Which of 13 films with (11-20) faces that contain boron has a surface energy of 2.42 J/m², within 0.10 J/m²? We calculate the surface energy for one candidate at a time with PET-OMAD-S in UPET 0.3.1.

Previous calculations provide the mean nearest-neighbour distance of each candidate. The table lists them.

```
candidate,crystal structure,film,mean nearest-neighbour distance (Å)
GaBSb2(11-20),R3m,6.0 Å,2.2281
GaInBAs3(11-20),P3m1,7.8 Å,2.2842
GaBP2(11-20),P3m1,3.5 Å,1.9622
Al3InBAs5(11-20),R3m,7.9 Å,2.3458
B2CS(11-20),R3m,7.2 Å,1.6378
MoB2(11-20),P6/mmm,6.0 Å,1.9260
TiB2(11-20),P6/mmm,10.6 Å,1.9253
AlBAs2(11-20),R3m,9.1 Å,2.1498
BN(11-20),wurtzite,7.7 Å,1.4946
ScB2(11-20),P6/mmm,6.3 Å,1.9342
AlB2AsP2(11-20),P3m1,8.7 Å,2.0196
AlB3N4(11-20),P3m1,4.1 Å,1.5238
B3SbP2(11-20),P3m1,10.2 Å,1.9752
```

Within films with (11-20) faces that contain boron, earlier results show that the surface energy is mostly lower when the mean nearest-neighbour distance is larger. Candidates are chosen with this in mind.

First we calculate GaBSb2(11-20): the surface energy is 0.47 J/m².

The value is too low. B2CS(11-20), with a smaller mean nearest-neighbour distance of 1.6378 Å, comes next and gives 1.23 J/m².

Since the value is below the target, the next choice is BN(11-20), whose mean nearest-neighbour distance is smaller at 1.4946 Å. The result is 2.48 J/m².

This crystal is the one that was looked for, and the search ends.